r2SCAN calculations with VASP locate the biaxial strain in the (001) plane giving VAl3 (I4/mmm) a minimum optical phonon frequency of 229.25 cm⁻¹ (tolerance 0.80 cm⁻¹). The accessible settings are restricted to 0, +1.2, +2.4 and +3.6 %.

A first calculation at +2.4 % yields 218.84 cm⁻¹.

The result lies below the target. To find the direction, we calculate at 0 % and obtain 228.84 cm⁻¹. The result lies within tolerance, so the search stops after two runs.